Which of 9 crystals that contain gallium has a band gap of 1.75 eV, within 0.07 eV? Candidates were calculated one at a time using r2SCAN in VASP 6.6.1. Earlier calculations had given the following values of volume per atom for the candidates.

<table>
<tr><th>candidate</th><th>structure</th><th>volume per atom (Å³)</th></tr>
<tr><td>Ga2Si3</td><td>P-3m1</td><td>18.2</td></tr>
<tr><td>GaGe2</td><td>P6/mmm</td><td>21.6</td></tr>
<tr><td>Ga3InP4</td><td>Amm2</td><td>21.6</td></tr>
<tr><td>Ga4AsP3</td><td>P-43m</td><td>20.8</td></tr>
<tr><td>Ga4P3N</td><td>I-42m</td><td>17.6</td></tr>
<tr><td>GaCuSe2</td><td>P-4m2</td><td>21.8</td></tr>
<tr><td>GaAl3N4</td><td>P-4m2</td><td>10.7</td></tr>
<tr><td>GaSb</td><td>rock salt</td><td>23.7</td></tr>
<tr><td>Ga3InAs4</td><td>P-43m</td><td>24.1</td></tr>
</table>

The candidates were ordered using a trend found in earlier results for crystals that contain gallium: those with a larger volume per atom mostly had a smaller band gap.

The search started with Ga2Si3, which gave 0.00 eV. To bring the value up, a smaller volume per atom was needed. GaAl3N4, at 10.7 Å³, was calculated and returned 3.82 eV. With the result too high, the search moved to a larger volume per atom: Ga4P3N (17.6 Å³), which gave 1.23 eV. Result: no crystal found. The rule used for the search, together with the results obtained, indicated a volume per atom between 10.7 Å³ and 17.6 Å³. None of the candidates not yet tried lay within those limits. The closest was Ga4P3N, at 1.23 eV. In total, three runs were made.